Calculations with r2SCAN in the unnamed code are used to find the biaxial strain in the (001) plane at which the maximum zone-centre phonon frequency without LO shift of AlN (rock salt) comes to 512.64 cm⁻¹, allowing a deviation of 8.00 cm⁻¹. The available settings are restricted to -3.6, -2.4, -1.2 and 0 %, and no intermediate values can be computed.

A first calculation at 0 % yields 466.80 cm⁻¹. The next run uses −2.4 % and gives 567.47 cm⁻¹. It was chosen because the first run, at a setting at one end of the range, had given a value that was too low, which left only settings on one side.

A straight line through the last two runs reaches the target at about −1.1 %. The nearest available setting is −1.2 %, which gives 516.66 cm⁻¹. It agrees with the target of 512.64 cm⁻¹ within the tolerance, which concludes the search.